We look among 12 crystals that contain selenium for one with a transverse speed of sound of 1.997 km/s, within 0.030 km/s. The transverse speed of sound is calculated for one candidate at a time, with LDA in CP2K. We already know the mean atomic mass of all candidates. The table shows it.

```
candidate    structure  mean atomic mass (u)
Zn2TeSe            R3m                  84.3
In4SeS3          Pm-3m                  79.3
GeSe         rock salt                  75.8
CdSnTeSe        P4/mmm                 109.4
ZnCd4Se2S3        Imm2                  76.9
InCuSeS           Pmm2                  72.3
Hg3PbSe4         P-43m                 140.6
Ge2Sn2TeSe3     P4/mmm                  93.4
ZnPbSe2           R-3m                 107.6
Zn4TeSe3          P3m1                  78.3
CdPbSe2           R-3m                 119.4
Ge2SnTe2Se        P3m1                  99.7
```

For crystals that contain selenium, mean atomic mass and transverse speed of sound mostly move in opposite directions in earlier results. A higher mean atomic mass therefore suggests a lower transverse speed of sound.

The search begins with Zn2TeSe, which gives 2.223 km/s. Too high, so a crystal with a higher mean atomic mass is tried: Ge2Sn2TeSe3, at 93.4 u, which gives 2.450 km/s. The result for Ge2Sn2TeSe3 moved away from the target, against the rule of thumb. So mean atomic mass is not all that counts. The search goes on. Since the value is too high, we try CdSnTeSe. Its mean atomic mass of 109.4 u is higher. The result is 2.002 km/s. This is the crystal sought. In total, three runs were made.